## Search among crystals that contain potassium for a specified band gap

For 15 crystals that contain potassium, the band gap is computed one by one with HSE06@PBE using GPAW 26.7.0, until a value of 3.88 eV within 0.30 eV is found. Prior to these calculations, all structures were relaxed using PBEsol. The following table gives the mean atomic mass, already known, for every candidate.

```
candidate         structure  mean atomic mass (u)
K2HfF6                 C2/c                    41
KCNO                    R3m                    20
KNbF6              P4_2/mcm                    31
KLiSnN2               P-4m2                    39
CsKGeF6                P3m1                    40
K2AgBiI6              Fm-3m                   116
K4SnTe4               P-43m                    87
KZr2BiO6             P4/mmm                    53
K3Bi               P6_3/mmc                    82
K2PtCl6               Fm-3m                    54
K3NaBr2O               I4mm                    45
KCdCl3     cubic perovskite                    52
K3TaSb2O9              Cmmm                    46
KNbO3                  Amm2                    36
RbKTe          half-Heusler                    84
```

For crystals that contain potassium, a smaller band gap has mostly been found together with a higher mean atomic mass in earlier results, and candidates are chosen on this basis.

The search is begun with KLiSnN2, for which 1.54 eV is obtained.

The value falls short of the target. Next, KCNO is chosen for its lower mean atomic mass (20 u), and 5.80 eV is obtained.

By a straight line through the last two points, the target lies near a mean atomic mass of 29 u. KNbF6, with 31 u, comes closest and gives 8.22 eV.

For KNbF6, the rule of thumb fails, as the result departs from the target. Other factors besides the mean atomic mass must play a part, and the search proceeds. Since the result is too high, a higher mean atomic mass is required. The candidate KNbO3 (36 u) gives 3.81 eV.

The crystal looked for is thus identified, its result matching the target of 3.88 eV.